**Controlling the lattice parameter c of Co2Sn3Pb (Fmm2) with the pressure**

We want to find the pressure at which the lattice parameter c of Co2Sn3Pb (Fmm2) reaches 8.844 Å, within 0.008 Å. To answer this, we run r2SCAN calculations in the unnamed code. Keep in mind that runs are possible at 0, 2, 4, 6 and 8 GPa and at no other settings.

The first run, at 8 GPa, gives 8.803 Å. The result is too low. Physics helps with the next choice here: pressure usually shortens the lattice parameters. Following this, we move to 4 GPa, which gives 8.882 Å. A linear estimate from the last two runs points to about 5.9 GPa. The nearest setting we can use is 6 GPa, and it gives 8.841 Å. That lies close enough to the target of 8.844 Å, and the search is complete after three runs.